Identification of a crystal with a prescribed Debye temperature among crystals that contain cobalt

Among 12 crystals that contain cobalt, the one with a Debye temperature of 440.0 K, within 10.0 K, is sought. The Debye temperature is calculated for one candidate at a time with PET-OMat-S in UPET.

For all candidates, the mean atomic mass is available beforehand. The values are listed below.

<table>
<tr><th>candidate</th><th>structure</th><th>mean atomic mass (u)</th></tr>
<tr><td>CoPtSi2</td><td>P4mm</td><td>78</td></tr>
<tr><td>Mn2Co2N</td><td>Cmmm</td><td>48</td></tr>
<tr><td>FeCoNi2Pt4</td><td>Pmmm</td><td>127</td></tr>
<tr><td>CoCu3</td><td>Pmmm</td><td>62</td></tr>
<tr><td>CoNiB2</td><td>P2_1/m</td><td>35</td></tr>
<tr><td>Co2NiSn2S2</td><td>C2/m</td><td>68</td></tr>
<tr><td>CoNi2Pd</td><td>Pmm2</td><td>71</td></tr>
<tr><td>Co3IrSi4</td><td>Pm</td><td>60</td></tr>
<tr><td>TiCo8W3</td><td>P3m1</td><td>89</td></tr>
<tr><td>CoNi7Si4</td><td>P-3m1</td><td>49</td></tr>
<tr><td>MnFe2CoB4</td><td>Pm</td><td>34</td></tr>
<tr><td>Co2Ni9Pt</td><td>P4/mmm</td><td>70</td></tr>
</table>

Earlier results for crystals that contain cobalt show that those with a higher mean atomic mass mostly have a lower Debye temperature. This was used to guide the choice of candidates.

The calculation for FeCoNi2Pt4, chosen as the first candidate, gives 363.1 K. Since the value is too low, the search moves to a lower mean atomic mass. For CoPtSi2, with 78 u, 369.6 K is obtained. With the result below the target, CoCu3 is selected next for its lower mean atomic mass of 62 u. This yields 375.0 K. This result is too low, so a crystal with a lower mean atomic mass is taken next: CoNi7Si4, with a mean atomic mass of 49 u. It gives 441.8 K. As this value lies within the tolerance of the target, the search among the crystals was concluded with this candidate.